The question is what pressure brings the lattice parameter a of GaAlN2 (P-4m2) to 3.0856 Å, give or take 0.0030 Å. It is settled by r2SCAN calculations in VASP 6.6.1. No setting other than 0, 4, 8, 12 and 16 GPa can be run.

A first run is made at 8 GPa. It gives 3.1032 Å.

The value so far is too high. Since pressure usually shortens the lattice parameters, the next setting is 16 GPa, on the side this points to. It gives 3.0735 Å.

Drawing a straight line through the last two results puts the target near 12.7 GPa. At 12 GPa, the nearest available, the value is 3.0870 Å.

That is within the tolerance, so the search ends here.